**Matching a target minimum direct gap within a set of crystals that contain aluminium**

The task is to find, among 8 crystals that contain aluminium, a crystal whose minimum direct gap is 0.455 eV within 0.060 eV. We use r2SCAN in VASP and calculate one candidate after the other. The atomic positions and cell shapes were relaxed with PBEsol first. We already know the mean atomic mass of all candidates. They are listed below.

| candidate | mean atomic mass (u) |
|---|---|
| AlGa4In2Sb7 (Imm2) | 99.13 |
| Sc4AlN5 (R-3m) | 27.68 |
| AlIn6As2P5 (R3m) | 72.90 |
| Li2AlInTe4 (I-4) | 83.26 |
| AlIn2BN4 (P3m1) | 40.43 |
| YSc2AlN4 (C2/m) | 32.73 |
| Al3InN4 (P3m1) | 31.47 |
| K2NaAlF6 (Fm-3m) | 24.22 |

Earlier results for crystals that contain aluminium show that those with a higher mean atomic mass mostly have a smaller minimum direct gap. We use this to guide the choice. First we calculate AlIn2BN4 and obtain 0.868 eV. We need a lower result, which points to a higher mean atomic mass. Li2AlInTe4, with 83.26 u, gives 2.388 eV. The result for Li2AlInTe4 moved away from the target, against the rule of thumb. So the mean atomic mass is not all that counts. We continue the search. Since we are above the target, we move to a higher mean atomic mass and try AlGa4In2Sb7, with a mean atomic mass of 99.13 u. This gives 0.436 eV. The result is within the tolerance, and this crystal is the one the search was after.